Zr2HfTiSe8 (R3m): the pressure is sought at which the density equals 6.989 g/cm³ within 0.020 g/cm³. Runs use MACE-MPA-0 in MACE. The available settings are limited to 0, 2, 4 and 6 GPa.

The search begins at 0 GPa, with a result of 6.669 g/cm³.

The value is too low. Since pressure raises the density, the next setting is 4 GPa, which gives 6.979 g/cm³. The result lies within tolerance. Total: two runs.